Among 13 crystals of space group Pm, one with a density of 5.89 g/cm³ is sought. The tolerance is 0.10 g/cm³. Candidates are calculated one after the other with r2SCAN+rVV10 in VASP 6.6.1. The table below gives the known mean atomic mass of each candidate.

| candidate | mean atomic mass (u) |
|---|---|
| Si4Ge11Sn | 64.37 |
| Sn4Te2SeS | 105.13 |
| Ge4TeSe2S | 76.02 |
| Pb4Te2SeS | 149.38 |
| HfSnTe2Se2 | 118.39 |
| Pt3WSi4 | 110.18 |
| SnPbTeSe | 133.12 |
| Ge4Te2SeS | 82.09 |
| MoSeS | 68.99 |
| NbWSe2S2 | 83.13 |
| ZrHf3Te3Se5 | 117.03 |
| WMoSeS3 | 75.82 |
| Si3Ge11Sn2 | 70.04 |

Among crystals of space group Pm, a higher mean atomic mass mostly goes with a higher density. Earlier results show this. The choice of candidate follows from it.

The first candidate is SnPbTeSe. Its density comes out at 7.09 g/cm³.

That is too high. The next candidate has a lower mean atomic mass. It is ZrHf3Te3Se5, with a mean atomic mass of 117.03 u. It gives 7.04 g/cm³.

The result is too high. Next comes Sn4Te2SeS, with a lower mean atomic mass of 105.13 u. Its value is 5.97 g/cm³.

The target is met by Sn4Te2SeS, with 5.97 g/cm³. In all, three runs were made.